The maximum zone-centre vibration frequency of PbSe2 (I4/mcm) should come to 478.25 cm⁻¹ (tolerance 8.00 cm⁻¹). The share of Se replaced by S is varied, and each setting is calculated with r2SCAN in the unnamed code. Runs can be done only at 0, 25, 50, 75 and 100 %.

At 100 % the result is 496.82 cm⁻¹. With the first run at the end of the range and the result too high, the search can only go one way. 75 % comes next and gives 477.27 cm⁻¹. Target reached, and the search ends after two runs. Exactly 478.25 cm⁻¹ lies at about 76.3 % by interpolation between runs.